Among 9 point defects in crystals that contain gallium, one is sought whose maximum gap near the Fermi level is 1.1 eV, within 0.1 eV. Each candidate is calculated in turn, using PBEsol in VASP. For each candidate, the distance to the site's neighbours is already known from earlier calculations. The following table gives these values.

```
candidate    crystal structure                                           defect  mean distance to neighbours (Å)
Ga2InP3                   Imm2  6.67% Si, −1% biaxial strain in the (001) plane                            2.440
AlGa2N3                   P3m1                                          8.33% O                            2.003
Al3Ga2InAs6                 Pm                       Si-doped, cell of 24 atoms                            2.436
AlGa2InP4                P-42m                       Ge-doped, cell of 32 atoms                            2.422
AlGa2In3P6                P3m1                       Pb-doped, cell of 36 atoms                            2.699
AlGaInAs3                 Pmm2                       Cd-doped, cell of 24 atoms                            2.602
Li2AlGaO4                 C2/m                       Cd-doped, cell of 32 atoms                            2.172
Al2Ga3As5                   Cm                        P-doped, cell of 30 atoms                            2.381
AlGa4N5                    I-4                       Se-doped, cell of 30 atoms                            2.356
```

Among point defects in crystals that contain gallium, the distance to the site's neighbours and the maximum gap near the Fermi level mostly move in opposite directions. So a larger distance to the site's neighbours points to a smaller maximum gap near the Fermi level. This guides the next choice.

The first calculation is for Pb-doped AlGa2In3P6. Its maximum gap near the Fermi level is 0.3 eV.

The result is too low. The next candidate is Ga2InP3 with 6.67% Si, with a smaller distance to the site's neighbours of 2.440 Å. It gives 1.1 eV.

This crystal is the one sought. The search took two runs.